The question here is which pressure gives CdTe (wurtzite) a lattice parameter c of 7.4892 Å, to within 0.0100 Å. Calculations with rev-vdW-DF2, run in CP2K, are used to answer it. We can perform runs at 0, 1.5, 3, 4.5 and 6 GPa, but at no other settings.

A first calculation at 6 GPa returns 7.3981 Å.

Because pressure usually shortens the lattice parameters, a result that is too low tells us which side to search next. The protocol takes 4.5 GPa and obtains 7.4501 Å.

Assuming a straight-line dependence through the last two runs, the target would be met at about 3.4 GPa. At 3 GPa, the nearest available setting, the result is 7.5111 Å.

The target of 7.4892 Å lies between the results for 3 GPa and 4.5 GPa, which are neighbouring settings, but neither result is within the tolerance. The closest is 3 GPa, with 7.5111 Å. A straight line between the two results reaches the target at about 3.5 GPa.